In this section I look among 15 crystals that contain barium for one whose formation energy is -1.65 eV/atom, to within 0.10 eV/atom. Each candidate was calculated in turn with MACE-MPA-0, using MACE. For each candidate I already have the volume per atom from previous calculations, which the following table lists.

```
candidate            volume per atom (Å³)
BaSc2SnO6 (R3)                       13.9
BaMgCd2O4 (P4/mmm)                   15.6
BaTiAl2O6 (P2_1/m)                   14.1
BaSi2 (P4_132)                       25.3
BaSrDySbO6 (F-43m)                   15.1
Ba2CaTi3O9 (P4/mmm)                  12.7
BaSc2SnO6 (R32)                      14.0
BaAuBi (P6_3/mmc)                    33.4
Ba3P2O8 (R-3m)                       15.2
Ba3Hf2TiO9 (P4/mmm)                  14.3
BaSrBi2O6 (Cm)                       16.7
BaSrRu2O6 (Pmma)                     13.0
BaPbSO6 (F-43m)                      16.8
BaZrTiSnO6 (F-43m)                   13.8
BaSrCrBiSe6 (F-43m)                  29.3
```

In earlier results for crystals that contain barium, the volume per atom and the formation energy have mostly risen together, a larger volume per atom going with a higher formation energy. I follow this trend in picking the next candidate.

The first candidate is BaSi2, with a formation energy of -0.35 eV/atom.

As the value is too high, I went on to BaSrBi2O6, whose volume per atom of 16.7 Å³ is smaller. The calculation gives -1.98 eV/atom.

From the last two results, a linear estimate gives a volume per atom of about 18.4 Å³ for the target. The candidate left with the closest volume per atom is BaPbSO6 (16.8 Å³), and it gives -1.25 eV/atom.

The search therefore ends without a match. Taken together with the rule I followed in choosing candidates, the results so far place the wanted crystal at a volume per atom between 16.7 Å³ and 16.8 Å³, yet none of the candidates I have not tried falls in that interval. The nearest result came from BaSrBi2O6, at -1.98 eV/atom.